This section looks for the biaxial strain in the (001) plane that gives W2MoO9 (Cmmm) a density of 5.476 g/cm³, within 0.020 g/cm³. All runs use PET-OMAD-S in UPET 0.3.1. Calculations are available only at 0, +0.75, +1.5 and +2.25 %.

Run 1 is at 0 % and gives 5.602 g/cm³. A result that is too high calls for a change of setting. The change is chosen because stretching a crystal usually lowers its density. +1.5 % is taken next. It yields 5.448 g/cm³. Between 0 % and +1.5 % the value passes the target. The next run is placed at +0.75 %. It gives 5.524 g/cm³. +0.75 % and +1.5 % are neighbouring settings. The target of 5.476 g/cm³ lies between their results. Neither result is within the tolerance. The closer one is +1.5 %, with 5.448 g/cm³. A straight line between the two results reaches the target at about +1.22 %.